Finding the biaxial strain in the (010) plane that gives Ba2SiO4 (Pnma) its target minimum direct gap

This memo tracks a search: for Ba2SiO4 (Pnma), what biaxial strain in the (010) plane brings the minimum direct gap to 4.995 eV within 0.010 eV? Each run uses PBEsol in VASP. The settings available for runs are -1.5, -0.75, 0, +0.75 and +1.5 %, and only those.

First up is 0 %, giving 4.901 eV. Since the result is too low and a single run gives no direction, we add a run at -0.75 %, which gives 4.947 eV.

The straight line through the two most recent runs hits the target around -1.53 %. At -1.5 %, the nearest available setting, we get 5.000 eV. The search ends here, since this is within the tolerance. Total: three runs.